Target: a Young's modulus of 43.0 GPa, within 10.0 GPa. Candidates: 11 crystals of space group P2/m. Method: SevenNet-l3i5+D3(BJ) in SevenNet, one candidate at a time. Earlier calculations give the mean nearest-neighbour distance of every candidate. The values are listed below.

| candidate | mean nearest-neighbour distance (Å) |
|---|---|
| Cd4SiGeO8 | 1.993 |
| Si2GeSnO8 | 1.821 |
| AlInCu2O4 | 1.896 |
| Bi4Se3S3 | 2.815 |
| GeSn3O8 | 2.003 |
| Sc5AlN6 | 2.180 |
| Bi4Te4SO | 2.874 |
| Sc5InN6 | 2.242 |
| Sc5GaN6 | 2.206 |
| RbY2AgF8 | 2.300 |
| Cd4SiSnO8 | 2.049 |

In earlier results for crystals of space group P2/m, the mean nearest-neighbour distance and the Young's modulus mostly move in opposite directions. A larger mean nearest-neighbour distance points to a lower Young's modulus. This guides the search. The search begins with Cd4SiSnO8, which gives 131.9 GPa. Too high. We pick a candidate with a larger mean nearest-neighbour distance, RbY2AgF8 (2.300 Å). The result is 65.0 GPa. This is too high. So a crystal with a larger mean nearest-neighbour distance is next: Bi4Se3S3, with 2.815 Å. It gives 39.4 GPa. This is the crystal the search looked for.